Problem: at which pressure does the band gap of Al2O3 (C2/m) reach 5.01 eV, within 0.02 eV? Calculations with optB88-vdW in VASP answer this. The crystal structures had been relaxed with PBEsol beforehand. Runs can be carried out at 0, 2.5, 5, 7.5 and 10 GPa and at no other setting.

A first calculation at 0 GPa returns 4.70 eV. The first run lies at a limit of the range, and its result is too low. Only one direction is left. The run at 5 GPa gives 4.92 eV. The linear estimate from the last two runs is about 7.0 GPa. The next run is at the nearest setting, 7.5 GPa, and gives 5.02 eV. This meets the target 5.01 eV within the tolerance. The search ends, having taken three runs.

For reference, the runs are tabulated here in the order in which they were carried out.

\begin{tabular}{lr}
\hline
pressure (GPa) & band gap (eV) \\
\hline
0 & 4.70 \\
5 & 4.92 \\
7.5 & 5.02 \\
\hline
\end{tabular}